## The mean nearest-neighbour distance across crystals of space group P-6 and the search for a target value

Among 13 crystals of space group P-6, we look for a mean nearest-neighbour distance of 2.6184 Å, allowing a tolerance of 0.0200 Å. The mean nearest-neighbour distance is computed with r2SCAN in VASP, one candidate at a time.

The mean atomic mass of each candidate is already known and is listed below.

| candidate | mean atomic mass (u) |
|---|---|
| Pd4SiGe | 87.73 |
| TaVCN | 64.48 |
| TaNbC2 | 74.47 |
| Na3Ga2Tl3N6 | 64.69 |
| Nb3Co3Si2Ge | 64.92 |
| Ta2NbC3 | 81.81 |
| TaV4WC6 | 53.39 |
| ZrPd4Si | 90.83 |
| NbMo2N3 | 54.47 |
| Ba2CuSe3 | 95.85 |
| TiPt6Si2 | 141.61 |
| Na3Sc3Ga2N6 | 30.52 |
| Pt6SiGeSn | 154.43 |

For crystals of space group P-6, earlier results indicate that the mean nearest-neighbour distance is mostly larger when the mean atomic mass is higher. The search makes use of this.

1. The first candidate is Pd4SiGe, with a mean nearest-neighbour distance of 2.4973 Å.
2. Since the result is too low, the next candidate should have a higher mean atomic mass. We choose ZrPd4Si, with 90.83 u, and obtain 2.5941 Å.
3. This is too low, so a crystal with a higher mean atomic mass comes next: Ba2CuSe3, whose mean atomic mass is 95.85 u. It gives 2.6058 Å.

The search thus ends with this crystal, which meets the target within the tolerance.